## The substitution energy of mercury-doped crystals: locating a chosen value

One at a time, 8 mercury-doped crystals are calculated with PET-MAD-S 1.6 in UPET 0.3.1 until one shows a substitution energy of 0.828 eV, within 0.040 eV. The table below summarises the change in volume per atom of the candidates, known from earlier calculations.

| candidate | crystal structure | defect | change in volume (%) |
|---|---|---|---|
| GaP | wurtzite | Hg-doped, cell of 36 atoms | 1.230 |
| AlGa3SbAs3 | Amm2 | Hg-doped, cell of 32 atoms | 1.029 |
| Al3Ni2 | P-3m1 | Hg-doped, cell of 30 atoms | 1.533 |
| Al5GaPN5 | P3m1 | Hg-doped, cell of 36 atoms | 3.084 |
| Sr2InPd2 | C2/c | Hg-doped, cell of 30 atoms | -0.432 |
| AlPd | CsCl type | Hg-doped, cell of 32 atoms | 1.727 |
| AlGa3SbAsP2 | Aem2 | Hg-doped, cell of 32 atoms | 1.149 |
| Al2Ga4As5N | Pm | Hg-doped, cell of 24 atoms | 1.670 |

The choice is guided by earlier results for mercury-doped crystals: in these, a larger change in volume per atom mostly comes with a higher substitution energy.

1. First comes Hg-doped AlGa3SbAsP2, with a substitution energy of 1.563 eV.
2. Since the result is too high, the next candidate has a smaller change in volume per atom. This is Hg-doped AlGa3SbAs3, at 1.029 %, and it gives 1.342 eV.
3. Too high a result calls for a smaller change in volume per atom, and Hg-doped Sr2InPd2, with -0.432 %, gives 0.193 eV.

The search ends here without a suitable crystal. Its guiding rule, applied to the results obtained so far, points to a change in volume per atom between -0.432 % and 1.029 %, yet no remaining candidate lies in this interval. Closest was Hg-doped AlGa3SbAs3, with 1.342 eV.